# Young's modulus as a selection criterion for crystals of space group P-6m2

Among 13 crystals of space group P-6m2, one is sought whose Young's modulus lies within 7.00 GPa of 174.07 GPa. The Young's modulus is obtained candidate by candidate from SevenNet-l3i5 calculations in SevenNet 0.13.0. The table below lists the volume per atom for each candidate, taken from earlier calculations.

```
candidate,volume per atom (Å³)
W2MoN3,10.40
PdPt5,15.73
Sc2AlGaO6,10.97
FeNiPt2,13.57
FeCo7,10.81
Sc2CoGeN4,12.10
Al3Co2Cu3,13.09
MgZrInC,18.74
MgHfInC,18.21
Sr2Cd5Cu5,21.22
Y4SbAsS3,26.72
Ca3TiP2C,21.79
Mg3CuS4,20.26
```

The choice is guided by earlier results for crystals of space group P-6m2, in which a larger volume per atom is mostly accompanied by a lower Young's modulus.

For PdPt5, the first candidate, the Young's modulus comes out at 161.02 GPa. With the result below the target, FeNiPt2 follows, having a volume per atom of 13.57 Å³, which is smaller. Its result is 174.76 GPa. This crystal meets the target within the tolerance and is the one sought, found after two runs.